### Adjusting the biaxial strain in the (001) plane to reach a wanted mean nearest-neighbour distance in ZrHfMo2Si2 (Pmc2_1)

We want the biaxial strain in the (001) plane at which ZrHfMo2Si2 (Pmc2_1) has a mean nearest-neighbour distance of 2.584 Å. A deviation of up to 0.002 Å is acceptable. The calculations use PBEsol in VASP 6.6.1. The allowed settings are -1.6, -0.8, 0, +0.8 and +1.6 %, and no others.

A first calculation at +1.6 % yields 2.593 Å.

We have a value that is too high. It is known that stretching a crystal usually moves its atoms apart. That points the search toward +0.8 %. With +0.8 % we obtain 2.584 Å.

This is within the tolerance. The search ends here.